Finding the strain along [110] under uniaxial stress that gives ZrN (rock salt) a target Drude plasma energy

This search asks at which strain along [110] under uniaxial stress the Drude plasma energy of ZrN (rock salt) reaches 8.79 eV, within 0.01 eV. r2SCAN calculations in the unnamed plane-wave code answer it. A run is possible at 0, +0.5, +1 and +1.5 %, and at no setting in between or beyond.

At 0 %, the first calculation yields 8.92 eV. A value that is too high at the outermost setting leaves only one direction open. The search therefore tries +0.5 % next and obtains 8.88 eV. From a linear estimate through the last two points, the target lies near +1.63 %. We take +1.5 %, the nearest setting, and get 8.80 eV. The result is close enough to the target, and no further run is needed.

The following table records all runs from this section in the order they ran.

```
strain (%)  Drude plasma energy (eV)
0                               8.92
0.5                             8.88
1.5                             8.80
```